I look for the biaxial strain in the (001) plane at which the band gap of C (diamond) comes to 4.099 eV, within 0.010 eV, using PBE in FLEUR. Only the settings -1.5, -1, -0.5 and 0 % can be calculated here.

The first run, at 0 %, gives 4.123 eV. At the extreme setting used first, the computed value is too high. The remaining settings lie on a single side, and −1 % is taken next. It gives 4.001 eV.

The runs at −1 % and 0 % lie on either side of the target, so I go to −0.5 % between them and obtain 4.062 eV. Between −0.5 % and 0 % there is no further setting to try, and the target of 4.099 eV lies between their results. Neither result is within the tolerance, so I report the closer one, 0 %, with 4.123 eV. Linear interpolation suggests the target would be reached at about −0.20 %.